**Finding the biaxial strain in the (0001) plane that gives TaSiC2 (P6_3mc) a chosen mean nearest-neighbour distance**

Which biaxial strain in the (0001) plane yields a mean nearest-neighbour distance of 1.9632 Å (within 0.0008 Å) for TaSiC2 (P6_3mc)? We answer with PBEsol calculations in VASP. Runs are possible at 0, +0.75, +1.5 and +2.25 %, and at no other setting.

We start at 0 % and obtain 1.9559 Å. We know that stretching a crystal usually moves its atoms apart. With the current value too low, this points to +0.75 %, which yields 1.9629 Å. We accept this result, since it falls within the tolerance around the target 1.9632 Å. The search ends after two runs.